For Zr2TiC (P6_3/mmc), runs with PET-OMat-S in UPET were used to locate the biaxial strain in the (0001) plane that gives a volume per atom of 17.072 Å³ ± 0.040 Å³. The search is restricted to the computed settings, namely -1.6, -0.8, 0, +0.8 and +1.6 %.

The search begins at 0 %, where the result is 17.437 Å³. As stretching a crystal usually gives it more volume, and the value obtained so far was too high, the search continued with −0.8 %. The result was 17.251 Å³. A linear estimate from the last two results places the target near −1.57 %. The closest setting, −1.6 %, gives 17.066 Å³. This is within the tolerance, and the search ends here.